**Searching among films that contain oxygen for a given electron affinity**

Calculations with PBE+D3 in CP2K 2026.2 are used to find which of 11 films that contain oxygen has an electron affinity of 5.56 eV, within 0.20 eV. They are made for one candidate at a time. For each candidate, the mean nearest-neighbour distance is already known from previous calculations, and the table below gathers them.

| candidate | crystal structure | film | mean nearest-neighbour distance (Å) |
|---|---|---|---|
| BAsO4(100) | I-4 | 9.0 Å | 1.522 |
| MgCdO2(001) | – | 8 Å, Cd at the surface | 2.094 |
| SnO2(001) | rutile | 9.6 Å | 2.033 |
| LaCuSeO(100) | P4/nmm | 8.1 Å | 2.352 |
| TeO2(001) | P4_32_12 | 7.4 Å | 1.967 |
| MgO(001) | – | 8 Å, Mg at the surface | 2.081 |
| GeSnO4(010) | Cmmm | 6.6 Å | 1.947 |
| SrCO3(010) | Pnma | 10.3 Å | 1.542 |
| LaLuO3(11-20) | P3m1 | 3.8 Å | 2.154 |
| Bi2SO2(100) | I4/mmm | 3.8 Å | 2.305 |
| SiGeO4(010) | Pc | 15.3 Å | 1.654 |

Within films that contain oxygen, earlier results show a larger mean nearest-neighbour distance mostly paired with a smaller electron affinity, and this is what guides the choice here.

The search starts with MgCdO2(001). Its electron affinity is 2.51 eV.

The result lies below the target. We therefore turn to a crystal with a smaller mean nearest-neighbour distance, namely SiGeO4(010) (1.654 Å), and obtain 5.23 eV.

A straight line through the last two results puts the target at a mean nearest-neighbour distance of about 1.601 Å. Of the remaining candidates, SrCO3(010) comes nearest, at 1.542 Å, and it gives 2.38 eV.

Contrary to the rule of thumb, SrCO3(010) lies further from the target. Evidently the mean nearest-neighbour distance is not the whole story, and we continue. Since the value is too low, the next candidate is BAsO4(100), with a smaller mean nearest-neighbour distance of 1.522 Å. Its result is 5.56 eV.

Its result lies within the tolerance of the target, so this is the crystal sought, found after four runs.